The aim is to find the biaxial strain in the (001) plane at which MoSiC2 (P-4m2) attains a mean nearest-neighbour distance of 1.941 Å, to within 0.001 Å. Calculations with PBEsol in Quantum ESPRESSO 7.5 provide the answer. Only the settings 0, +1, +2 and +3 % enter the calculations, so the answer must come from among them.

We begin at +3 % and obtain 1.955 Å.
The search now has a value that is too high. Because stretching a crystal usually moves its atoms apart, it turns to +2 %, and this run produces 1.948 Å.
Drawing a straight line through the two latest results puts the target near +1.0 %. At +1 %, the closest setting on offer, the result is 1.941 Å.
With this result inside the tolerance, the search concludes.